We search for the pressure that brings the mean nearest-neighbour distance of Li5BrCl4 (Immm) to 2.3856 Å, allowing 0.0050 Å, using PET-OMAD-S in UPET 0.3.1. The available runs cover 0, 2.5, 5, 7.5 and 10 GPa and no other settings.

A first run at 0 GPa yields 2.5246 Å. So far the result is too high. It is known that pressure usually brings the atoms closer together. This points to 2.5 GPa as the next setting, which yields 2.4728 Å.

Drawing a straight line through the last two points gives about 6.7 GPa. The nearest setting we can use, 7.5 GPa, yields 2.3992 Å. The last step went the right way but not far enough, so we continue to 10 GPa. It gives 2.3733 Å. No setting meets the tolerance. The target of 2.3856 Å lies between the results for 7.5 GPa and 10 GPa, which are neighbouring settings, but neither is close enough. The nearer one is 10 GPa, with 2.3733 Å. A straight line between the two results reaches the target at about 8.8 GPa.